Goal: find the biaxial strain in the (0001) plane that brings the density of NbMo3C2N2 (P3m1) to 8.58 g/cm³, give or take 0.02 g/cm³. Method: PET-MAD-S 1.6, code: UPET 0.3.1. Only 0, +1.2, +2.4 and +3.6 % are available as settings for a run.

A first calculation at +2.4 % yields 8.28 g/cm³. Our last value was too low, and since stretching a crystal usually lowers its density, we know where to look next. The run at 0 % gives 8.57 g/cm³. This is close enough to the target of 8.58 g/cm³, and the search stops after two runs.